The surface energy of Al2Ru (I4/mmm) as a function of thickness of a film with (110) faces

Calculations with PET-MAD-S 1.6 in UPET 0.3.1 serve to find the thickness of a film with (110) faces that brings the surface energy of Al2Ru (I4/mmm) to 1.872 J/m², to within 0.004 J/m². Calculations are available only at 4.4, 8.8, 13.3 and 17.7 Å, so the answer must be chosen from these settings.

The search begins at 8.8 Å with a value of 1.913 J/m². With the value above the target and no slope available from one run, a second run is made at 13.3 Å, giving 1.870 J/m². The result is within the tolerance, which ends the search after two runs.